The task is to determine at which biaxial strain in its plane the mean nearest-neighbour distance of Tl2O (single layer) comes to 2.5908 Å within 0.0030 Å. Each run is a PBE+SOC calculation in SIESTA. Only the settings -3, -1.5, 0, +1.5 and +3 % are open to calculation, so the search proceeds over this list alone.

We begin at -1.5 % and obtain 2.5752 Å.

At this stage the value is too low. It is known that stretching a crystal usually moves its atoms apart, and so the setting +1.5 % should bring the value closer to the target. The run gives 2.6027 Å.

Drawing a straight line through the last two results, we expect the target near +0.2 %. We therefore run at 0 %, the closest setting available, and obtain 2.5888 Å.

The result is within the tolerance of the target, so we stop here, having made three runs.